The search covers 9 crystals that contain rhodium, looking for a maximum atomic spin moment of 2.9 μB within 0.2 μB, and each candidate is calculated individually with PBE+U in VASP 6.6.1.

The table below lists the volume per atom for each candidate, taken from earlier calculations.

```
candidate    structure  volume per atom (Å³)
CrTlRhO4          C2/c                 14.57
Ba3CrRh2O9    P6_3/mmc                 13.62
Eu2Ag7Rh3         P2/m                 20.54
GdGa8Cu2Rh2       Fmmm                 16.17
Gd2Rh3Si5         Ibam                 16.74
MnAgRhO4          Imma                 12.41
Eu2Rh5B4          Fmmm                 14.32
Eu2Rh9B6        P6/mmm                 14.00
Gd2Al9RhIr2       Cmcm                 16.97
```

Among crystals that contain rhodium, earlier results indicate that a larger volume per atom usually goes with a larger maximum atomic spin moment. That trend is used to guide the search.

For the first candidate, Eu2Rh5B4, the calculated maximum atomic spin moment is 6.7 μB. Being too high, this calls for a candidate with a volume per atom that is smaller. Ba3CrRh2O9, at 13.62 Å³, gives 2.8 μB. This is the one we were after, which ends the search after two runs.